I now ask what share of Nb replaced by Hf brings the lattice parameter c of Nb2C (CdI2 type) to 5.22 Å, allowing a tolerance of 0.02 Å. To find out, I carried out a series of PBEsol calculations in GPAW. The available data are limited to the settings 0, 33.3, 50, 83.3 and 100 %.

The first run, at 33.3 %, gives 5.07 Å. This is too low. Since one run does not tell me in which direction to move, I made a second run at 50 %, which gives 5.10 Å. The last step went in the right direction but not far enough, so I moved further, to 83.3 %. This gives 5.22 Å. With this result inside the tolerance, no further runs are needed. The search took three runs.

All of the runs discussed so far appear in the table that follows, in the order in which I performed them.

| share replaced (%) | c (Å) |
|---|---|
| 33.3 | 5.07 |
| 50 | 5.10 |
| 83.3 | 5.22 |